The goal is an elastic constant C11 of 436 GPa, within 5 GPa, among 13 crystals that contain tin. We calculate candidates one by one with PET-OMat-S in UPET 0.3.1. For each candidate, we already know the volume per atom from previous calculations. The table collects these values.

```
candidate              volume per atom (Å³)
InCu6Sn (Fm-3m)                      14.400
LuCo2GeSn (I4mm)                     17.309
CoAg2Sn2 (P-6m2)                     19.317
NiAgSn (I4/mmm)                      17.246
Hf2SiSnO8 (I-4m2)                    12.160
InCuSn (half-Heusler)                21.996
Al2NiAgSn2 (P-6m2)                   19.810
NiSnN2 (P3m1)                        13.058
SnO2 (fluorite)                      11.376
Si7Sn (P-4m2)                        22.053
CoCu2Sn (P4mm)                       14.047
KLiSnN2 (P-4m2)                      17.620
Co3NiSn4 (R3)                        15.911
```

For crystals that contain tin, earlier results link a larger volume per atom to a lower elastic constant C11 in most cases, and we pick candidates accordingly. We start with Al2NiAgSn2, which gives 99 GPa. The value falls short, and SnO2 (volume per atom 11.376 Å³, which is smaller) comes next, giving 434 GPa. This crystal meets the target of 436 GPa, so the search ends after two runs.